The question is which of 11 films that contain gallium has an ionisation energy of 5.341 eV, within 0.060 eV. I answer it by calculating the candidates one after another with LDA in VASP. Here are the known values of the mean nearest-neighbour distance for the candidates, taken from earlier calculations.

| candidate | crystal structure | film | mean nearest-neighbour distance (Å) |
|---|---|---|---|
| La2AlGaO6(11-20) | R-3 | 8.1 Å | 1.96 |
| GaInO3(0001) | R-3 | 9.3 Å | 1.97 |
| Al2Ga3N5(110) | – | 8 Å, Al at the surface | 1.86 |
| Sc3Ga2N5(100) | C2/m | 7.0 Å | 2.02 |
| GaInSbAs(11-20) | R3m | 4.3 Å | 2.50 |
| AlGaPN(11-20) | P3m1 | 6.9 Å | 2.00 |
| GaN(110) | zinc blende | 9.5 Å | 1.89 |
| GaInAsP(11-20) | R3m | 8.1 Å | 2.41 |
| GaInAsN(11-20) | P3m1 | 7.1 Å | 2.13 |
| Ga2InSb3(100) | I-4m2 | 4.4 Å | 2.62 |
| GaInBiAs(11-20) | P3m1 | 4.3 Å | 2.50 |

I used a trend from earlier results for films that contain gallium. Those with a larger mean nearest-neighbour distance mostly have a lower ionisation energy.

Starting with Sc3Ga2N5(100), I get 5.018 eV for the ionisation energy.

Since the result is too low, I moved to GaN(110), whose mean nearest-neighbour distance is smaller at 1.89 Å. The result is 6.059 eV.

From a linear estimate over the last two runs, the mean nearest-neighbour distance should be about 1.98 Å. The closest remaining candidate is GaInO3(0001) at 1.97 Å, which gives 6.603 eV.

The rule of thumb failed for GaInO3(0001), whose result moved away from the target. The mean nearest-neighbour distance alone does not settle it, so the search continues. Since the result is too high, I moved to AlGaPN(11-20), whose mean nearest-neighbour distance is larger at 2.00 Å. The result is 5.353 eV.

With this result, I have found the crystal I was looking for, after four runs.